The goal is a gap between filled and empty levels of 3.673 eV, within 0.100 eV, for LiNbO3 (R3c). The setting to adjust is the share of Li replaced by Cu, and each run uses optB88-vdW in CP2K 2026.2. The crystal structures were relaxed beforehand with HSE06, a different method from the one used for these values. For this exercise, the available settings are limited to 0, 7.14, 12.5 and 25 %.

We start at 12.5 % and obtain 1.577 eV.

At this point the result is too low, but one run cannot show the direction. A second run at 0 % yields 3.633 eV. That is close enough to 3.673 eV to lie within the tolerance, so the search stops after two runs.